We want the density of In5As3N2 (C2) to be 6.23 g/cm³, give or take 0.01 g/cm³. The setting we change is the biaxial strain in the (001) plane. Each run is a PBEsol calculation in VASP. Only a fixed set of settings can be run: -1.5, -1, -0.5 and 0 %.

The first run, at -1.5 %, gives 6.29 g/cm³.

The last value was too high. Since stretching a crystal usually lowers its density, the right move is toward -0.5 %. The result there is 6.23 g/cm³. At -0.5 %, the value is 6.23 g/cm³. That meets the target of 6.23 g/cm³. It took two runs.